### A target maximum zone-centre phonon frequency without LO shift among crystals that contain lithium

A maximum zone-centre phonon frequency without LO shift of 363.97 cm⁻¹, within 20.00 cm⁻¹, is sought among 15 crystals that contain lithium. Candidates are calculated one after another with PET-OMAD-S+D3(BJ) in UPET 0.3.1.

For each candidate, the mean nearest-neighbour distance was calculated earlier. These values appear below.

| candidate | mean nearest-neighbour distance (Å) |
|---|---|
| Li2BiAsO6 (R3) | 1.924 |
| Li2NbBiO6 (R3) | 1.999 |
| Li5AgCl6 (C2/m) | 2.501 |
| SrLiHfBiO6 (F-43m) | 2.198 |
| NaLi2Bi (Heusler) | 2.910 |
| NaLi2As (Heusler) | 2.688 |
| LiCuO2 (C2/m) | 1.886 |
| LiInCd2Se4 (I-42m) | 2.518 |
| NaLi2Sb (Heusler) | 2.849 |
| LiAsF6 (R-3) | 1.809 |
| Li2BiPO6 (R3) | 1.821 |
| LiAlSi2N4 (I-4) | 1.788 |
| Li2BiSbO6 (R3) | 2.021 |
| LiInW2O8 (P2) | 1.882 |
| NaLiCl2 (P4/mmm) | 2.641 |

The search was guided by earlier results for crystals that contain lithium. In these, the maximum zone-centre phonon frequency without LO shift is mostly lower where the mean nearest-neighbour distance is larger.

The search begins with Li5AgCl6, which gives 414.67 cm⁻¹. The result is too high. The next crystal, NaLiCl2, has a larger mean nearest-neighbour distance of 2.641 Å. It yields 270.79 cm⁻¹. A linear estimate from the last two results gives a mean nearest-neighbour distance of about 2.550 Å. The closest remaining crystal is LiInCd2Se4, at 2.518 Å. Its result is 372.49 cm⁻¹. This crystal is therefore the one sought.